## Selecting one of the crystals of four elements by its density of states near the Fermi level

To find which of 11 crystals of four elements has a density of states near the Fermi level of 0.250 states/eV per atom within 0.010 states/eV per atom, candidates are calculated one at a time with PBE in CP2K 2026.2. The calculations start from structures that had already been relaxed with rVV10. The mean atomic mass of each candidate is already known and is listed below:

```
candidate          mean atomic mass (u)
ZrSi3Ge2C2 (P3m1)                  43.1
LuSnPBr (R3m)                     101.1
Ti2PbBiO6 (R3)                     60.8
ReMoSe3S (P3m1)                    91.9
TaFePb2O6 (Pmm2)                   74.7
HfWTe3S (P3m1)                    129.5
InHgB2C2 (P-3m1)                   60.2
ZrPtSb2Br2 (Pm)                   114.9
ReWTe2Se2 (P3m1)                  130.5
InAuB2C2 (P-3m1)                   59.6
HfCuGe2O5 (P3m1)                   51.9
```

In earlier results for crystals of four elements, mean atomic mass and density of states near the Fermi level have mostly risen together, a higher mean atomic mass going with a higher density of states near the Fermi level. This helps decide which candidate to try. For the first candidate, Ti2PbBiO6, the result is 0.319 states/eV per atom. To bring the value down, a crystal with a lower mean atomic mass is chosen: HfCuGe2O5, at 51.9 u. It gives 0.249 states/eV per atom. That matches the target of 0.250 states/eV per atom, and the search stops with this crystal.